# Adjustment of pressure to reach the required density of MnCuO2 (P-1)

At which pressure does the density of MnCuO2 (P-1) come to 5.84 g/cm³, within 0.02 g/cm³? Calculations with PBEsol in VASP 6.6.1 answer this. The set of permitted settings is 0, 2.5, 5 and 10 GPa. Runs outside this set are not possible.

Run 1 at 0 GPa: 5.60 g/cm³. The current value is too low. Since pressure raises the density, the next run uses 2.5 GPa. It gives 5.72 g/cm³. Drawing a straight line through the last two points puts the target near 5.0 GPa. The run at 5 GPa, the closest available setting, gives 5.84 g/cm³. Result accepted: 5.84 g/cm³ at 5 GPa. This meets the target after three runs.